### The density of WS3 (P4/nmm) as a function of pressure

The question is which pressure gives WS3 (P4/nmm) a density of 4.48 g/cm³, within 0.03 g/cm³. Runs at several settings with LDA in SIESTA 5.4.2 answer it. For reference, the available settings are 0, 1.5, 3 and 6 GPa, and no others.

The search starts at 0 GPa, with a result of 4.30 g/cm³.
The value so far is too low. Since pressure raises the density, the next run moves to 3 GPa, which gives 4.65 g/cm³.
The last two points define a straight line that meets the target at about 1.5 GPa. At 1.5 GPa, the closest available setting, the value is 4.49 g/cm³.
This falls within the tolerance, so the search is complete.